We set out to find which of 12 crystals of space group P-31m has a Debye temperature of 324.14 K, within 10.00 K, calculating the Debye temperature with SevenNet-0 in SevenNet 0.13.0 for one candidate at a time. Previous calculations provide the volume per atom for all candidates, which are summarised in the table that follows.

| candidate | volume per atom (Å³) |
|---|---|
| ThHf2O6 | 14.24 |
| PbSb2O6 | 15.27 |
| Nb6PC5 | 12.31 |
| Hg2SnF6 | 17.62 |
| ZrGe2O6 | 10.82 |
| Cu5Pb2O6 | 13.93 |
| ThZr2O6 | 14.62 |
| ThSn2O6 | 14.29 |
| Li2SnF6 | 11.35 |
| Ta6CN2 | 13.74 |
| V6CN2 | 10.71 |
| Nb6CN2 | 14.02 |

Since earlier work on crystals of space group P-31m found that a larger volume per atom usually accompanies a lower Debye temperature, the candidates were chosen with this in mind.

1. A first calculation, for ThSn2O6, yielded a Debye temperature of 385.24 K.
2. With the value above the target, we moved to PbSb2O6, whose volume per atom of 15.27 Å³ is larger, and found 331.35 K.

That matches the target of 324.14 K, and the search was complete.